Search over strain along [11-20] under uniaxial stress for a given volume per atom of MgZn5O6 (P-3m1)

The aim is to find the strain along [11-20] under uniaxial stress at which the volume per atom of MgZn5O6 (P-3m1) reaches 9.573 Å³, to within 0.006 Å³. This is answered with WC calculations in SIESTA. Calculations can be run only at the following settings: -3, -2, -1 and 0 %.

At -1 %, the starting point, the result is 9.533 Å³.

It is known that stretching a crystal usually gives it more volume. With the present value too low, the search therefore moves to 0 %, which returns 9.570 Å³.

That lies within tolerance of the target of 9.573 Å³, and the search stops after two runs.